Which pressure gives the density we want for TaC (P3m1)

We want the pressure at which TaC (P3m1) has a density of 11.605 g/cm³, to within 0.020 g/cm³. To find it we run r2SCAN in the unnamed plane-wave code at several settings. Runs are possible only at 0, 2, 4, 6 and 8 GPa.

At 0 GPa the result is 11.509 g/cm³. Our last value was too low, and since pressure raises the density, we know where to look next. The run at 4 GPa gives 11.702 g/cm³.

From the last two runs, a straight line predicts the target at roughly 2.0 GPa. The nearest setting on offer is 2 GPa. It yields 11.606 g/cm³. That is within the tolerance, so the search ends here.